## Search among crystals of space group R-3m for a target density of states near the Fermi level

The aim is to find, among 8 crystals of space group R-3m, one with a density of states near the Fermi level of 0.39 states/eV per atom, within 0.01 states/eV per atom. Candidates are calculated one by one with PBE+U in VASP 6.6.1. Before these calculations, all structures were relaxed with PBEsol. Each candidate's mean atomic mass is available in advance, as listed here.

\begin{tabular}{lr}
\hline
candidate & mean atomic mass (u) \\
\hline
Cr2SeO & 49.7 \\
Cd2SeO & 79.9 \\
Mn2SeO & 51.2 \\
InCu3O2 & 56.2 \\
Ti2CO & 30.9 \\
Fe2SeO & 51.7 \\
GaTlSe2 & 108.0 \\
InAg3O2 & 78.4 \\
\hline
\end{tabular}

Trend from earlier results, limited to crystals of space group R-3m: higher mean atomic mass, mostly lower density of states near the Fermi level. Candidates are picked accordingly.

Run 1 is InAg3O2. Its density of states near the Fermi level is 0.14 states/eV per atom. This is too low, so the next candidate has a lower mean atomic mass: Cr2SeO, with 49.7 u. It gives 0.36 states/eV per atom. Since the value is below the target, a candidate with a lower mean atomic mass follows: Ti2CO, at 30.9 u. Result: 0.39 states/eV per atom. This is the crystal sought, and the search ends.